Goal: find, among 10 crystals that contain carbon, a crystal whose Young's modulus is 266.8 GPa within 10.0 GPa. Calculations use PET-MAD-S 1.6 in UPET, one candidate at a time. Earlier calculations already give the formation energy of every candidate, listed below.

```
candidate          formation energy (eV/atom)
Hf3Ti3CN5 (P2/m)                        −1.82
InAgB4C4 (P2/m)                          0.21
ZrSi4C5 (I-4)                           −0.20
NbV3C2N2 (Pmm2)                         −0.86
Si3Ge4SnPbC (Cm)                         0.32
Si2Sn3C3 (Pm)                            0.59
ZrTiC2 (I4_1/amd)                       −0.97
Tl2CS (R-3m)                             0.84
Zr8CN7 (C2/m)                           −1.89
SiC (NiAs type)                          0.54
```

For crystals that contain carbon, past results show a higher formation energy usually together with a lower Young's modulus. Candidates are picked accordingly.

A first calculation on Hf3Ti3CN5 returns 372.6 GPa. The result lies above the target, so the search moves to a higher formation energy. ZrTiC2, at −0.97 eV/atom, gives 389.8 GPa. So the rule of thumb fails for ZrTiC2, whose result moved away from the target. Other factors besides formation energy are at work, and the search continues. With the value too high, ZrSi4C5 comes next for its higher formation energy of −0.20 eV/atom, and it gives 259.9 GPa. That matches the target within tolerance, and the search ends with this crystal.